**Matching a target mean nearest-neighbour distance within a set of crystals that contain caesium**

Among 9 crystals that contain caesium, we look for a mean nearest-neighbour distance of 3.308 Å, give or take 0.030 Å. The candidates are calculated one after another using PET-OMAD-S in UPET. The table below gives the known mean atomic mass of each candidate.

```
candidate,mean atomic mass (u)
Cs2InAgI6 (P4/mmm),125
Cs2SnI5Br (I4mm),122
Cs2AlInCl6 (Fm-3m),62
Cs4HgP2 (R-3m),113
Cs3NaI4 (Pm-3m),116
CsCl (zinc blende),84
CsSnCl3 (cubic perovskite),72
Cs2GaCuCl6 (P-3m1),61
CsCl (rock salt),84
```

In earlier results for crystals that contain caesium, mean atomic mass and mean nearest-neighbour distance mostly rise together: a higher mean atomic mass tends to mean a larger mean nearest-neighbour distance.

1. For Cs3NaI4, the first candidate, we obtain 3.722 Å.
2. With the result above the target, the next choice is CsCl (zinc blende), which has a lower mean atomic mass of 84 u. Its result is 3.329 Å.

That meets the target of 3.308 Å, and this crystal is the one we were after.